This search targets a minimum direct gap of 2.31 eV (within 0.01 eV) for SnPbO3 (cubic perovskite), varying the strain along [001] under uniaxial stress. All runs use PBEsol in VASP 6.6.1. Runs can be performed at -2, -1, 0, +1 and +2 %, but not at any intermediate setting.

Our first run is at 0 % and gives 2.47 eV. This is too high, and one run does not show which way to go, so we try +1 %, which gives 2.39 eV. The last two runs suggest, on a straight line, a setting of about +2.0 %. We use +2 % and get 2.31 eV. This lies within the tolerance, which completes the search.